# Matching the mean nearest-neighbour distance of Zr5CN4 (R-3m) to a target by changing the pressure

The aim is to find the pressure at which Zr5CN4 (R-3m) has a mean nearest-neighbour distance of 2.271 Å, to within 0.001 Å. Calculations use PBEsol in VASP. The choice of setting is limited to 0, 2, 4 and 6 GPa.

A first calculation at 0 GPa yields 2.281 Å. The current result is too high. It is known that pressure usually brings the atoms closer together. This points to 4 GPa, which gives 2.271 Å. This lies within the tolerance. The search stops here, after two runs.